Screening crystals of space group Cmmm by density

This section describes a search over 11 crystals of space group Cmmm. The target is a density of 4.97 g/cm³, with a tolerance of 0.20 g/cm³, and each density is computed with SevenNet-0 in SevenNet 0.13.0, one candidate at a time. Below are the candidates together with their known mean atomic mass.

| candidate | mean atomic mass (u) |
|---|---|
| Si3SnO8 | 28 |
| HfTiSi2O8 | 34 |
| HfSnO4 | 60 |
| Sc5InN6 | 35 |
| CaZn2Cu3 | 60 |
| Hf3TiO8 | 59 |
| TaAlS4 | 56 |
| GeSnTe2O2 | 80 |
| ZrTi2Pb3O9 | 64 |
| HfV3N4 | 48 |
| TiV3O8 | 27 |

In crystals of space group Cmmm, as earlier results show, the density is mostly higher when the mean atomic mass is higher. This served as our guide in the search.

The first candidate is HfSnO4, and its density comes out as 7.90 g/cm³.

Too high, so we move to a lower mean atomic mass. The candidate Si3SnO8 has 28 u and gives 5.04 g/cm³.

Since this crystal meets the target, we stop here.